I want to find the strain along [100] under uniaxial stress at which the uniaxial stress of Hf2TiTaSi4 (Pmmm) reaches -1.272 GPa, within 0.200 GPa, using PBEsol calculations in VASP. Runs are possible at -1.5, -0.75, +0.75 and +1.5 % and at no other setting.

At +1.5 % the result is 2.339 GPa. Result is too high. From physics, more stretching needs more tensile stress. Next I ran -0.75 %, and it gave -1.214 GPa. That matches -1.272 GPa within tolerance. Done.